Choice of shear strain between [001] and [010] for a set band gap of MgZn2S3 (Cc)

This entry seeks the shear strain between [001] and [010] at which MgZn2S3 (Cc) has a band gap of 2.444 eV. A deviation of 0.008 eV is accepted. The runs use LDA in VASP 6.6.1. The permitted settings are 0, +1.8, +3.6 and +5.4 %. Runs at other settings are not possible.

At 0 % the result is 2.491 eV. The opening run used the extreme setting at one end. Its value lay above the target. The remaining candidates all lie on one side of it. Of these, +1.8 % comes next. It yields 2.450 eV. The result matches the target of 2.444 eV within the tolerance. The search stops after two runs.